Finding the strain along [11-20] under uniaxial stress that gives Si5Ge (P3m1) a chosen density

For Si5Ge (P3m1), the question is which strain along [11-20] under uniaxial stress brings the density to 2.84 g/cm³ within 0.01 g/cm³. Calculations with r2SCAN in GPAW 26.7.0 were used to find out. For this part of the report, the only settings that could be modelled were -2.4, -1.2, 0, +1.2 and +2.4 %.

Starting at 0 % gives a value of 2.86 g/cm³.

It is known that stretching a crystal usually lowers its density. As the result up to this point was too high, this pointed towards +1.2 %, which gave 2.84 g/cm³. This is close enough to 2.84 g/cm³ to meet the tolerance, and so the search ended.